This search aims to identify, among 11 bromine vacancies, one whose defect formation energy equals 4.29 eV within 0.10 eV. The defect formation energy of each candidate is computed individually with PBEsol in the unnamed plane-wave code.

For each candidate, the maximum shift of a host atom has already been calculated. The values are as follows.

| candidate | crystal structure | defect | max. shift of a host atom (Å) |
|---|---|---|---|
| Cs2YAgBr6 | Fm-3m | Br vacancy, cell of 29 atoms | 1.6 |
| TiPBr | – | Br vacancy, sheet, cell of 35 atoms | 0.2 |
| CsGeBr3 | R3m | Br vacancy, cell of 34 atoms | 0.2 |
| CdSbS2Br | C2/m | Br vacancy, cell of 29 atoms | 0.3 |
| K2AuBr4 | P4/mmm | Br vacancy, cell of 27 atoms | 0.4 |
| RbAuIBr2 | P-1 | Br vacancy (4-fold site), cell of 29 atoms | 3.4 |
| Cs3RbI2Br2 | R-3m | Br vacancy, cell of 31 atoms | 0.1 |
| CsVBr3 | P6_3/mmc | Br vacancy, cell of 29 atoms | 0.1 |
| Li6PBrO5 | F-43m | Br vacancy, cell of 51 atoms | 0.0 |
| K4Br3Cl | Im-3m | Br vacancy, cell of 31 atoms | 0.0 |
| CuAgBr2 | P-4m2 | Br vacancy, cell of 31 atoms | 1.3 |

For bromine vacancies, the defect formation energy is mostly lower where the maximum shift of a host atom is larger, according to earlier results. This relation informs the selection.

1. For the Br vacancy in RbAuIBr2, the first candidate, the result is 1.31 eV.
2. To bring the result up, a candidate with a smaller maximum shift of a host atom is needed. The next calculation is for the Br vacancy in K2AuBr4, with a maximum shift of a host atom of 0.4 Å, and gives 1.19 eV.
3. The result for the Br vacancy in K2AuBr4 departs from the expected trend and lies further from the target. This indicates that the maximum shift of a host atom alone does not govern the outcome. The search proceeds nonetheless. Since the value falls short of the target, the next candidate should have a smaller maximum shift of a host atom. The calculation for the Br vacancy in Li6PBrO5, whose maximum shift of a host atom is 0.0 Å, gives 4.32 eV.

This crystal is therefore the one sought, and the search ends here.